The search covers 12 crystals that contain calcium, looking for a Young's modulus of 62 GPa with a tolerance of 9 GPa. Each candidate is calculated separately with SevenNet-l3i5+D3(BJ) in SevenNet 0.13.0. For each candidate, the formation energy is known from earlier calculations and appears in the following table.

```
candidate           formation energy (eV/atom)
CaMgH4O4 (C2/m)                          -1.84
CaLiGaAs2 (P3m1)                         -0.80
CaPb2I6 (P3m1)                           -1.26
CaMg4O5 (Immm)                           -2.82
NaCaBO3 (C2/c)                           -2.61
Ca4Hf3SnO12 (P-1)                        -3.22
Ca8BiAs3O2 (Amm2)                        -1.73
Ca2TaAlO6 (P4/mmm)                       -3.08
Ca8Bi3AsO2 (Amm2)                        -1.63
Ca2TiSiO6 (P4/mmm)                       -3.05
BaCaHf2O6 (P4/mmm)                       -3.41
Ca4PdS6 (R-3c)                           -1.65
```

The choice is guided by earlier results for crystals that contain calcium: in these, a higher formation energy mostly comes with a lower Young's modulus. BaCaHf2O6 comes first and gives 230 GPa. The next candidate, CaMgH4O4, has a higher formation energy of -1.84 eV/atom, chosen because the last result was too high. Its result is 80 GPa. Joining the last two points by a straight line gives about -1.65 eV/atom as the formation energy for the target. Among those left, Ca4PdS6 at -1.65 eV/atom is nearest, with a result of 64 GPa. This is the crystal that matches 62 GPa, found after three runs.